A crystal with a wanted mean nearest-neighbour distance among crystals that contain cadmium

Among 14 crystals that contain cadmium, we search for one with a mean nearest-neighbour distance of 2.18 Å within 0.04 Å, calculating each candidate separately with PET-OMat-S in UPET 0.3.1.

We start from the mean atomic mass, which is known for all candidates:

```
candidate                  mean atomic mass (u)
ZnCdO2 (P3m1)                              52.4
AlCd3 (P-6m2)                              91.1
Cd4Te3S (P-43m)                           108.1
CdPbTeSe (Pmm2)                           131.5
Zn3Cd3P4 (P-42m)                           65.7
V3CdN (Pm-3m)                              55.8
MgCdSnO3 (Pmm2)                            50.6
CdPb3Se4 (Pm-3m)                          131.2
CsRbCdSnI6 (Pm)                           121.1
CdCuS2 (P3m1)                              60.0
CdTiO3 (cubic perovskite)                  41.7
Zn3CdTeS3 (Pmm2)                           66.5
Zn3CdSe2S2 (Cmm2)                          66.3
Zn2CdHgTe2Se2 (Pc)                        107.1
```

Since earlier results for crystals that contain cadmium show that a higher mean atomic mass mostly comes with a larger mean nearest-neighbour distance, the mean atomic mass serves as a guide.

For Cd4Te3S, the first candidate, the result is 2.71 Å. Too high, then. Next is Zn3Cd3P4, whose mean atomic mass of 65.7 u is lower, and it yields 2.56 Å. To bring the result down, the search picks a crystal with a lower mean atomic mass: CdTiO3 (41.7 u). It gives 2.11 Å. From a linear estimate, the target corresponds to a mean atomic mass near 45.4 u. The closest remaining crystal is MgCdSnO3, at 50.6 u, and its result is 2.04 Å. Contrary to expectation, MgCdSnO3 takes us further from the target, a sign that mean atomic mass is not all that counts. We continue searching. To bring the value up, the next candidate has a higher mean atomic mass: CdCuS2 (60.0 u). It returns 2.36 Å. Next, a linear estimate gives a mean atomic mass of about 54.7 u, and V3CdN, with 55.8 u, is the closest candidate left. It gives 2.18 Å. This is the crystal we were looking for, so the search ends.